To find a minimum direct gap of 1.429 eV within 0.100 eV among 13 crystals that contain carbon, candidates are calculated one at a time with r2SCAN+rVV10 in VASP 6.6.1. Before the calculations, each structure was relaxed with PBEsol.

Each candidate's mean atomic mass, already known, is listed in the table.

```
candidate  structure  mean atomic mass (u)
Rb4PdPtC4      P-3m1                 69.14
K2CaC2O6        R-3m                 21.66
SiC         wurtzite                 20.05
Si6GeC5           R3                 25.10
CsCSN           Pnma                 47.75
ZrSiC2          P3m1                 35.83
TiSi4C5          R3m                 22.03
HfSi3C4          R3m                 38.85
Si2CO6          C222                 18.24
Si5GeC6         P3m1                 23.76
TiSiC2           R3m                 24.99
KCSN            Pbcm                 24.29
ScAl3C3     P6_3/mmc                 23.13
```

Among crystals that contain carbon, a higher mean atomic mass has mostly gone with a smaller minimum direct gap in earlier results. The choice is guided by this. The search begins with HfSi3C4, with a minimum direct gap of 1.694 eV. Since the result is too high, we turn to a higher mean atomic mass and take CsCSN (47.75 u). It gives 4.610 eV. Contrary to the rule of thumb, the result moved away from the target with CsCSN. Factors other than the mean atomic mass play a role, and we go on. A higher mean atomic mass should lower the result, so Rb4PdPtC4 (69.14 u) is calculated next, giving 1.407 eV. The search therefore ends here, with this crystal as the one sought.